# Finding the pressure that gives PtMoS4 (P2/m) the wanted lattice parameter b

At which pressure does the lattice parameter b of PtMoS4 (P2/m) reach 3.389 Å, within 0.002 Å? We answer this with rev-vdW-DF2 calculations in VASP 6.6.1. We pick the answer from 0, 0.5, 1 and 2 GPa, because those are the only settings we can run.

We start at 0 GPa and get 3.405 Å. The current value is too high. Physics tells us that pressure usually shortens the lattice parameters. On that basis we pick 0.5 GPa next and get 3.399 Å. Fitting a straight line to the last two runs puts the target near 1.33 GPa. We take 1 GPa, the closest setting, which yields 3.393 Å. Since the last step helps but is too small, we go on to 2 GPa and obtain 3.382 Å. We find no setting that hits 3.389 Å. The results for 1 GPa and 2 GPa sit on either side of it, both outside the tolerance. Of the two, 1 GPa is closer, with 3.393 Å. A straight line through both results crosses 3.389 Å near 1.36 GPa.

Here are all of these runs in one table, in the order we ran them.

```
pressure (GPa),b (Å)
0,3.405
0.5,3.399
1,3.393
2,3.382
```